**Finding the strain along [0001] under uniaxial stress that gives Zn3AlGaO6 (R3m) the wanted mean nearest-neighbour distance**

I looked for the strain along [0001] under uniaxial stress that brings the mean nearest-neighbour distance of Zn3AlGaO6 (R3m) to 1.941 Å, within 0.001 Å, using PBEsol in VASP 6.6.1. Only -3, -1.5, 0, +1.5 and +3 % are available as settings for the runs, so intermediate values can't be checked directly.

First run: -1.5 %, giving 1.937 Å. The current value is too low, and stretching a crystal usually moves its atoms apart. That makes +1.5 % the sensible next step. It gave 1.944 Å. A straight line through the last two runs hits the target at about +0.2 %. The nearest setting available is 0 %, which gives 1.941 Å. Good enough, as it's inside the tolerance, and the search ends there.

All of the runs mentioned so far are collected here, oldest first:

```
strain (%),mean nearest-neighbour distance (Å)
-1.5,1.937
1.5,1.944
0,1.941
```